The question for Ag3PSe4 (Pmn2_1) is this: at which thickness of a film with (100) faces does its mean nearest-neighbour distance come to 2.3632 Å, within 0.0010 Å? Calculations with r2SCAN in the unnamed code will tell us. Here the choice is limited: a run can be performed at 3.9, 7.8, 11.8 and 15.7 Å, and at no other setting.

Our first run is made at 7.8 Å and returns 2.3558 Å. This is too low, and a single run does not tell us which way to move, so we make a second run at 3.9 Å. It gives 2.3461 Å. That step moved away from the target, so the next run is at 11.8 Å, on the other side, and it yields 2.3634 Å. The result therefore lies close enough to the target of 2.3632 Å, and we stop after three runs.